Goal for CoNiSi4 (R-3m): find the strain along [0001] under uniaxial stress at which its volume per atom reaches 13.286 Å³, within 0.020 Å³. We calculate this with PBE in VASP. The available settings are limited to 0, +1.5, +3 and +4.5 %, and the answer must be sought among these.

Starting point 0 %, result 12.990 Å³. The value so far is too low. Since stretching a crystal usually gives it more volume, the next run uses +1.5 %, which gives 13.098 Å³. Drawing a straight line through the last two points puts the target near +4.1 %. So next is +4.5 %: 13.295 Å³. Close enough to 13.286 Å³, so we're done.